### Setting the lattice parameter c of TiAlBi2O6 (P4/mmm) through the pressure

At what pressure does TiAlBi2O6 (P4/mmm) reach a lattice parameter c of 7.6489 Å, to within 0.0060 Å? I run PBE calculations in Quantum ESPRESSO to answer that. Keep in mind that the setup allows 0, 3, 6 and 9 GPa and nothing else.

I start at 0 GPa and get 7.7718 Å. At this point the result is too high, and pressure usually shortens the lattice parameters. That points to 6 GPa, and the run there gives 7.6847 Å. Going by a straight line through the last two points, the target lies at about 8.5 GPa. So I take 9 GPa, the nearest setting, which gives 7.6454 Å. It falls within the tolerance, which ends the search after three runs.